The aim of this part of the work was to locate the biaxial strain in the (0001) plane for which the mean nearest-neighbour distance of Cd3TeS2 (P3m1) equals 2.512 Å within a tolerance of 0.001 Å. The calculations were carried out with LDA in GPAW. Since runs are possible only at -3, -2, -1 and 0 %, the answer is restricted to these values.

The first calculation, at −1 %, gives 2.524 Å. It is known that stretching a crystal usually moves its atoms apart. As the current result was too high, this pointed to −3 % as the next setting, and the run there gave 2.512 Å. This value lies within the tolerance, so the search was complete after two runs.